This search looks for the biaxial strain in the (111) plane that brings the volume per atom of TaCo3 (Cu3Au type) to 11.42 Å³, to within 0.05 Å³, using PBEsol calculations in VASP. Calculations can be performed at -3, -1.5, 0, +1.5 and +3 % only.

The first run, at +1.5 %, gives 11.79 Å³.
It is known that stretching a crystal usually gives it more volume. As the value so far is too high, 0 % is the appropriate next setting. It yields 11.54 Å³.
The result moved toward the target but fell short, so the next run is at -3 %, further on. It gives 11.05 Å³.
With the target bracketed by -3 % and 0 %, the search continues at -1.5 %, which gives 11.29 Å³.
Between -1.5 % and 0 % the result passes the target of 11.42 Å³, but both values stay outside the tolerance and no further setting is available. The best result is 11.54 Å³, at 0 %. A straight line through the two results reaches the target at about -0.7 %.